This part of the work searches over pressure for ZnCdO2 (R3m) until its maximum zone-centre phonon frequency without LO shift matches 523.19 cm⁻¹ to within 3.00 cm⁻¹, using PET-OMat-S calculations in UPET. The available settings are 0, 2, 4, 6 and 8 GPa, and nothing in between can be run.

First up is the run at 6 GPa, which gives 556.68 cm⁻¹. Too high so far. To see which way the value moves, we ran a second point at 2 GPa and got 529.28 cm⁻¹. The last step helped but did not reach the target, so we continued to 0 GPa. The result is 514.77 cm⁻¹. Settings 0 GPa and 2 GPa are neighbours, and the target of 523.19 cm⁻¹ lies between their results, but neither result is within the tolerance. The closest is 2 GPa, with 529.28 cm⁻¹. A straight line between the two results reaches 523.19 cm⁻¹ at about 1.2 GPa.